Which of the crystals that contain niobium has the wanted formation energy

Among 11 crystals that contain niobium, which one has a formation energy of -0.724 eV/atom, within 0.080 eV/atom? PBE calculations in Quantum ESPRESSO are run for one candidate at a time. The table below gives the mean nearest-neighbour distance of every candidate. These values come from earlier calculations.

| candidate | structure | mean nearest-neighbour distance (Å) |
|---|---|---|
| Ba2ZrNbO6 | P4/mmm | 2.246 |
| TaNbRu2 | I4/mmm | 2.757 |
| NbAu7 | Im-3m | 2.858 |
| Nb3CN2 | Immm | 2.189 |
| HfTaNb4N6 | P3m1 | 2.211 |
| TaNb2 | Fmmm | 2.868 |
| Ti2NbN2 | R3m | 2.126 |
| MgNb2Se6 | P4_2/mnm | 2.547 |
| NbB2 | P6/mmm | 2.011 |
| NbGe2Sn | P3m1 | 2.579 |
| TaNbAg2O6 | R-3 | 2.096 |

In earlier data on crystals that contain niobium, candidates whose mean nearest-neighbour distance is larger mostly also have a formation energy that is higher. The next pick relies on this.

First candidate: NbGe2Sn, with 0.507 eV/atom. That is too high. So the next candidate has a smaller mean nearest-neighbour distance: HfTaNb4N6, with 2.211 Å. It gives -1.190 eV/atom. Linear estimate: a mean nearest-neighbour distance of about 2.312 Å. Nearest remaining candidate: Ba2ZrNbO6, with 2.246 Å. Result: -3.048 eV/atom. The result for Ba2ZrNbO6 moved away from the target, against the rule of thumb. So the mean nearest-neighbour distance is not all that counts. The search goes on. To bring the value up, a crystal with a larger mean nearest-neighbour distance is needed. MgNb2Se6, with a mean nearest-neighbour distance of 2.547 Å, gives -0.652 eV/atom. MgNb2Se6 meets the target with -0.652 eV/atom. The search took four runs.